Using LDA in GPAW 26.7.0, we calculate the ionisation energy of one candidate after another from 12 films with (010) faces until one comes within 0.06 eV of 6.84 eV. The table below lists the mean nearest-neighbour distance of each candidate, taken from earlier calculations.

```
candidate	crystal structure	film	mean nearest-neighbour distance (Å)
V2Mn2O7(010)	C2/m	4.3 Å	1.753
AlGa4As5(010)	Cm	8.0 Å	2.422
AlGa2In2As5(010)	Cm	8.2 Å	2.460
SiGeN2O(010)	Cc	8.4 Å	1.682
BaZn2As2(010)	Pnma	8.4 Å	2.572
Bi3SbTe5Se(010)	Cm	4.3 Å	2.756
Ga3AsP2(010)	Imm2	17.5 Å	2.358
Ge5Te4S(010)	Cm	8.1 Å	2.654
AlIn2As2P(010)	Cm	6.2 Å	2.437
BaSnS2(010)	P2_1/c	11.9 Å	2.661
GaAlAs2(010)	Cm	17.9 Å	2.424
Ga2InAs3(010)	Imm2	12.2 Å	2.453
```

Earlier results for films with (010) faces show that those with a larger mean nearest-neighbour distance mostly have a lower ionisation energy. This guides the choice of the next candidate.

First, GaAlAs2(010) is calculated, giving 5.28 eV. That is too low, so the next candidate is a crystal with a smaller mean nearest-neighbour distance: V2Mn2O7(010), whose mean nearest-neighbour distance is 1.753 Å. It gives 4.70 eV. Contrary to the rule of thumb, V2Mn2O7(010) takes us further from the target. Clearly mean nearest-neighbour distance is not the only factor, and we continue. Since the value falls short of the target, the next candidate should have a smaller mean nearest-neighbour distance. This is SiGeN2O(010), at 1.682 Å, which yields 6.83 eV. That matches the target, 6.84 eV, and the search ends here.